## A wanted minimum direct gap among crystals that contain silicon: search notes

I go through 9 crystals that contain silicon one by one, calculating the minimum direct gap with LDA in Quantum ESPRESSO 7.5, until one is within 0.20 eV of 1.16 eV.

Table of formation energy for the candidates, taken from earlier calculations:

```json
[
  {"candidate": "Si3SnO8", "structure": "R3m", "formation energy (eV/atom)": -2.633},
  {"candidate": "SiO2", "structure": "I4_1/amd", "formation energy (eV/atom)": -3.069},
  {"candidate": "Hf5SiN8", "structure": "I-4", "formation energy (eV/atom)": -1.715},
  {"candidate": "Si3N4", "structure": "P6_3/m", "formation energy (eV/atom)": -1.487},
  {"candidate": "Si11Ge", "structure": "C2", "formation energy (eV/atom)": 0.002},
  {"candidate": "MgSiO3", "structure": "Pnma", "formation energy (eV/atom)": -3.084},
  {"candidate": "Si2GeN4", "structure": "P2_1/m", "formation energy (eV/atom)": -1.110},
  {"candidate": "HfSi5C6", "structure": "P3m1", "formation energy (eV/atom)": -0.159},
  {"candidate": "Si7GeC8", "structure": "P3m1", "formation energy (eV/atom)": -0.192}
]
```

Among crystals that contain silicon, a higher formation energy has mostly gone with a smaller minimum direct gap in earlier results, so I let the formation energy guide my choice. I begin with MgSiO3 and get 6.32 eV. Too high, so next a crystal with a higher formation energy: Si7GeC8, at -0.192 eV/atom. It gives 2.84 eV. Above target, so I go to Si11Ge, with a higher formation energy of 0.002 eV/atom, and get 0.54 eV. Taking the last two results as a straight line, the target lies at a formation energy near -0.050 eV/atom, so I calculate HfSi5C6 (-0.159 eV/atom) next: 1.13 eV. It matches 1.16 eV within the tolerance, so this is the crystal I wanted.